Search for InP (wurtzite): at what strain along [11-20] under uniaxial stress is the minimum direct gap equal to 0.647 eV, within 0.004 eV? Each run is a PBEsol calculation in SIESTA. Runs are available only at -2.4, -1.6, -0.8 and 0 %.

The search starts at -0.8 %. The result is 0.628 eV. Too low. A second run at -2.4 % shows which way to go. It gives 0.566 eV. A straight line through the last two runs reaches the target at about -0.31 %. The nearest setting available is 0 %. It gives 0.650 eV. This meets the target of 0.647 eV. No further runs.